For H2C7S6 (P-1), the pressure is sought at which its minimum direct gap comes to 2.945 eV, within 0.060 eV, by means of DD-r2SCANH calculations performed with VASP 6.6.1. The calculations start from crystal structures that had already been relaxed with HSE06+D3. Calculations are available only at 0, 2, 4 and 6 GPa, so the answer can be given only in terms of these settings.

The first setting tried is 4 GPa, which gives 2.004 eV. This value is below the target, and to find out which way to proceed a second run is made at 2 GPa, which gives 2.344 eV.

The last two runs, joined by a straight line, suggest that the target lies at about -1.5 GPa. The next run therefore uses 0 GPa, the nearest setting available, and gives 2.985 eV. This falls within the tolerance around the target of 2.945 eV, so the search closes after three runs.